**How the shear strain between [001] and [010] changes the mean nearest-neighbour distance of Al2Ga3Sb3As2 (Imm2)**

Here is our question. At which shear strain between [001] and [010] does the mean nearest-neighbour distance of Al2Ga3Sb3As2 (Imm2) reach 2.5104 Å, within 0.0005 Å? We answer it with PET-MAD-S 1.6+D3(BJ) calculations in UPET. Only the following settings can be chosen for a run: 0, +1.8, +3.6 and +5.4 %.

First we try 0 %. We obtain 2.5171 Å. The first run sat at one end of the range of settings, and its result came out too high. That leaves settings on one side only. The next run, at +1.8 %, gives 2.5150 Å. Draw a straight line through the last two runs. It reaches the target at about +5.7 %. The nearest available setting is +5.4 %, which gives 2.5065 Å. A linear estimate from the last two runs points to about +3.7 %. We cannot use that exact value. The closest setting is +3.6 %, and it gives 2.5107 Å. We have hit the target within the tolerance. The search is over.

The next table repeats each run from the steps above. The rows follow the order of the runs.

```
strain (%)	mean nearest-neighbour distance (Å)
0	2.5171
1.8	2.5150
5.4	2.5065
3.6	2.5107
```